So here's the problem: for KHS (Pmc2_1), what share of K replaced by Na gives a median optical transition energy of 8.538 eV, to within 0.030 eV? We'll work it out with G0W0+BSE calculations in VASP. One thing to keep in mind: the structures were relaxed beforehand with a different method, PBEsol. Runs exist for 0, 25, 75 and 100 %. Those are the only settings we can pick from.

We start at 100 % and get 8.190 eV.

So the opening run was at the edge of the range, and it gave too low a value. There is no room to go further out, which means every remaining candidate is on one side. We take 25 % next and get 8.537 eV. That is within the tolerance, so the search ends here, after two runs.